Using PET-OMat-S in UPET, we look for the strain along [001] under uniaxial stress that brings the mean nearest-neighbour distance of Al3Co4Ge (Pmmm) to 2.447 Å, with a tolerance of 0.001 Å. The available settings are limited to -3, -2, -1 and 0 %.

The first run, at 0 %, gives 2.455 Å. Our current value is too high, and stretching a crystal usually moves its atoms apart. The search therefore moves to -2 %, which gives 2.449 Å.

A straight line through the last two runs reaches the target at about -2.7 %. The nearest setting available is -3 %, which gives 2.446 Å. The result falls within the tolerance, so the search is finished after three runs.